## Crystals of two elements screened by longitudinal speed of sound

The aim was to find which of 12 crystals of two elements had a longitudinal speed of sound of 5.1 km/s, within 0.2 km/s. The longitudinal speed of sound was calculated for one candidate at a time with LDA in the unnamed code. Values of the mean nearest-neighbour distance were available from earlier calculations for all candidates. They are collected in the table below.

| candidate | structure | mean nearest-neighbour distance (Å) |
|---|---|---|
| MoSn2 | P6_222 | 2.86 |
| GeTe | rock salt | 2.93 |
| InAs | wurtzite | 2.61 |
| Sc4C3 | R-3m | 2.16 |
| OsO3 | ReO3 type | 1.85 |
| TiN | rock salt | 2.09 |
| VPt3 | Cu3Au type | 2.72 |
| ScN | rock salt | 2.21 |
| NbPt3 | Cu3Au type | 2.78 |
| MoO3 | ReO3 type | 1.88 |
| Al3Fe5 | Cmmm | 2.39 |
| TaPt3 | Cu3Au type | 2.78 |

For crystals of two elements, earlier results indicated that the longitudinal speed of sound is mostly lower where the mean nearest-neighbour distance is larger. This was used to pick candidates. NbPt3 was taken as the first candidate. Its longitudinal speed of sound was 4.8 km/s. Since the value was too low, VPt3 was calculated next, as its mean nearest-neighbour distance of 2.72 Å was smaller. The result was 5.0 km/s. The value was within the tolerance, so this crystal was taken as the result of the search.